The question is which share of Co replaced by Rh gives AlCo (CsCl type) a density of 6.6 g/cm³, within a tolerance of 0.1 g/cm³. Each step is a calculation with PET-OMAD-S, carried out in UPET 0.3.1. Runs are available at 0, 33.3, 66.7 and 100 % and at no other settings.

The search begins at 100 %, where the result is 8.2 g/cm³. The search began at the edge of the range, where the result turned out too high. That narrowed the options to settings on one side only, and the following run, with 33.3 %, gives 7.0 g/cm³.

On a linear estimate, the target lies at about 11 %. The nearest setting that can be used is 0 %, and it gives 6.3 g/cm³. The search closes without a match. The target of 6.6 g/cm³ lies between the results for 0 % and 33.3 %, two adjacent settings, but both miss by more than the tolerance allows. Of the pair, 0 % comes nearest with 6.3 g/cm³. Interpolating linearly between them puts the target at about 14 %.